Among 10 crystals that contain fluorine, we search for one whose minimum direct gap equals 2.663 eV to within 0.200 eV. Each candidate is calculated in turn with LDA in GPAW. All calculations start from crystal structures that were first relaxed with PBE. For every candidate, the mean atomic mass is known in advance and is given in the following table.

```
candidate  structure  mean atomic mass (u)
SnF2          rutile                    52
ZnHgF4      I4_1/amd                    57
ZnCdF4      I4_1/amd                    42
NaSnBr2F      P4/mmm                    64
Li2NbOF5        P3_1                    24
Cs2TlBiF6      Fm-3m                    79
BiF3           Fm-3m                    66
HfInN2F        P-6m2                    68
AlF3       ReO3 type                    21
CaLiGaF6       P-31c                    26
```

For crystals that contain fluorine, earlier results indicate that the minimum direct gap is mostly smaller where the mean atomic mass is higher. This relation helps in choosing which candidate to try.

A first calculation on AlF3 yields 7.941 eV.

Since the value is too high, we move to a crystal with a higher mean atomic mass, namely HfInN2F at 68 u. Its result is 0.545 eV.

A linear estimate from the last two results suggests a mean atomic mass near 55 u. The closest remaining candidate is ZnHgF4, with 57 u, which yields 1.435 eV.

The last two results, joined by a straight line, point to a mean atomic mass of about 42 u. We take ZnCdF4, whose mean atomic mass of 42 u is closest, and obtain 2.650 eV.

The search thus ends with this crystal, which matches the target of 2.663 eV within the tolerance. In total it took four runs.